Task: among 14 crystals that contain zirconium, find one whose mean nearest-neighbour distance is 2.458 Å, within 0.040 Å. Candidates are computed one after another. We use LDA in VASP. We already know the mean atomic mass of every candidate. The table lists these values.

```
candidate	structure	mean atomic mass (u)
PbZrO3	Amm2	69.3
ZrNiGe	P6_3mc	74.2
ZrTiC2	P6_3mc	40.8
ZrPt3	Cu3Au type	169.1
ZrCr2MoN4	P3m1	43.4
Zr2C	R-3m	64.8
ZrSnO3	cubic perovskite	51.6
ZrSiGeO6	P2	32.0
ZrVC2	P4/mmm	41.5
ZrAs	P6_3/mmc	83.1
ZrGe2O6	C222	36.9
ZrHfMoN3	P3m1	67.9
BaZr2SnO6	Pmm2	53.4
ZrO2	I4_1/amd	41.1
```

Earlier results for crystals that contain zirconium show a pattern. Those with a higher mean atomic mass mostly have a larger mean nearest-neighbour distance. This guides the choice.

The first candidate is ZrGe2O6. Its mean nearest-neighbour distance comes out as 1.752 Å.

This is too low. So a crystal with a higher mean atomic mass comes next. That is ZrAs, with a mean atomic mass of 83.1 u. It gives 2.664 Å.

Draw a straight line through the last two points. It meets the target near a mean atomic mass of 72.7 u. ZrNiGe is closest, at 74.2 u, and yields 2.471 Å.

That is the crystal we wanted. The search took three runs.